The target is an elastic constant C33 of 101 GPa, with a tolerance of 2 GPa. There are 10 crystals that contain tellurium to choose from. Each elastic constant C33 comes from a PBE calculation in VASP 6.6.1. For reference, the table gives the mean nearest-neighbour distance of all candidates. The numbers are from earlier calculations.

| candidate | structure | mean nearest-neighbour distance (Å) |
|---|---|---|
| Zn2TeS | R3m | 2.4413 |
| Ni2PtTeO6 | R3 | 2.0687 |
| MgCd4TeS4 | I-4m2 | 2.5780 |
| Ge4Te3S | R3m | 2.6679 |
| LiBiTe2 | R-3m | 3.0794 |
| InTlTe2 | I4/mcm | 3.0602 |
| MgHgTeSe | R3m | 2.7203 |
| Zn5TeSe2S2 | I-4m2 | 2.4529 |
| Zn4Te3Se | P3m1 | 2.6022 |
| MgCd2Te2Se | P3m1 | 2.7325 |

Among crystals that contain tellurium, a larger mean nearest-neighbour distance usually goes with a lower elastic constant C33. The search uses this to pick the next candidate.

1. The first crystal tried is Ni2PtTeO6, with an elastic constant C33 of 161 GPa.
2. The result is above the target. The next candidate should have a larger mean nearest-neighbour distance. That is MgCd4TeS4, at 2.5780 Å, which gives 58 GPa.
3. The last two results, joined by a straight line, suggest a mean nearest-neighbour distance of about 2.3654 Å. Zn2TeS is nearest among those left, at 2.4413 Å. It gives 105 GPa.
4. By a straight line through the last two results, the target lies near a mean nearest-neighbour distance of 2.4529 Å. The next candidate is Zn5TeSe2S2, with 2.4529 Å. It gives 79 GPa.

Result: none found. The mean nearest-neighbour distance sought lies between 2.4413 Å and 2.4529 Å, judging by the search rule and the data gathered. Every candidate inside that window has already been tried. The best result belongs to Zn2TeS, at 105 GPa.